# Finding the biaxial strain in the (001) plane at which Nb8As3P5 (Cm) reaches a target density

Calculations with r2SCAN in the unnamed plane-wave code are used to determine the biaxial strain in the (001) plane at which the density of Nb8As3P5 (Cm) equals 6.79 g/cm³, within a tolerance of 0.01 g/cm³. Each run must use one of the following settings: 0, +1, +2 and +3 %.

The run at 0 % serves as a starting point and gives 7.04 g/cm³. It is known that stretching a crystal usually lowers its density. With the present value too high, the search therefore continues with +1 %, and the result is 6.95 g/cm³. From the last two runs, a linear estimate gives about +2.8 %. The next run is made at +3 %, the setting closest to it, with the result 6.79 g/cm³. The result falls within the tolerance, and the search stops after three runs.